It was to be found at which pressure the volume per atom of FeCo (CsCl type) comes to 10.33 Å³, within 0.06 Å³. For this, calculations were run with PBEsol in the unnamed plane-wave code. The answer has to be looked for among -1, 0, 0.9, 2.1, 4.5, 9, 15, 22.5 and 30 GPa, since runs are possible at these settings only.

A first run was made at 4.5 GPa and gave 10.76 Å³.

Because the result so far was too high and pressure lowers the volume per atom, 22.5 GPa was chosen next. It gave 10.09 Å³.

By a linear estimate through the last two runs, about 16.05 GPa would be needed. At 15 GPa, the nearest setting available, 10.34 Å³ was obtained.

With this result the target of 10.33 Å³ is reached within the tolerance, and the search was ended after three runs.